Which strain along [0001] under uniaxial stress gives Mn3GaFe3Si (R3m) a volume per atom of 11.76 Å³ within 0.01 Å³? Runs with MACE-MPA-0 in MACE 0.3.16 answer this. Runs are possible only at 0, +0.5, +1 and +1.5 %.

Starting at 0 %, the result is 11.72 Å³.

Current value: too low. Because stretching a crystal usually gives it more volume, the search moves to +0.5 % and obtains 11.76 Å³.

That matches 11.76 Å³ within tolerance, and the search stops here, after two runs.